Objective: find the biaxial strain in the (111) plane at which the maximum zone-centre phonon frequency without LO shift of RbZnF3 (cubic perovskite) reaches 317.0 cm⁻¹ within 0.7 cm⁻¹. Each run is a PBE calculation in the unnamed code. Runs are available only at the following settings: 0, +0.5, +1 and +1.5 %.

First run: setting 0 %, result 330.5 cm⁻¹.

First run: boundary setting, value too high. Consequently only one direction is open. The next run, with +0.5 %, returns 325.9 cm⁻¹.

Assuming a linear dependence between the last two runs gives +1.47 %. The closest setting available, +1.5 %, yields 316.8 cm⁻¹.

The result agrees with the target of 317.0 cm⁻¹ within the tolerance. The search is complete after three runs.

Each run described above appears below, ordered by time of execution.

| strain (%) | max. phonon at Γ, no LO shift (cm⁻¹) |
|---|---|
| 0 | 330.5 |
| 0.5 | 325.9 |
| 1.5 | 316.8 |